Finding a crystal with a chosen density among crystals of space group C2/m

We look for a density of 5.58 g/cm³, within 0.10 g/cm³, among 11 crystals of space group C2/m. The candidates are calculated one after the other with rev-vdW-DF2, run in VASP 6.6.1.

Each candidate comes with a known mean atomic mass, as listed here.

\begin{tabular}{lr}
\hline
candidate & mean atomic mass (u) \\
\hline
Zr2TiSe6 & 78 \\
PtSbS3 & 83 \\
B3SbN2 & 30 \\
InSe & 97 \\
MnH4Cl2O2 & 18 \\
FeNiCl4 & 43 \\
MnH4S2Cl2 & 22 \\
SiSeBr2 & 67 \\
GaTlBr2Cl2 & 84 \\
Zr2Sn3Se10 & 89 \\
CdNi2Br6 & 79 \\
\hline
\end{tabular}

Earlier results for crystals of space group C2/m show that those with a higher mean atomic mass mostly have a higher density. We use this to guide the choice.

Our first calculation is for CdNi2Br6. The density is 5.18 g/cm³. That is too low, so next we pick a crystal with a higher mean atomic mass: GaTlBr2Cl2, at 84 u. It gives 5.16 g/cm³. For GaTlBr2Cl2 the value went the wrong way, although the rule of thumb said otherwise. The mean atomic mass alone does not decide the outcome, and we continue. We are below the target, so the next crystal should have a higher mean atomic mass. Zr2Sn3Se10 fits, with 89 u, and gives 5.63 g/cm³. The result lies within the tolerance, so we have found the crystal we wanted after three runs.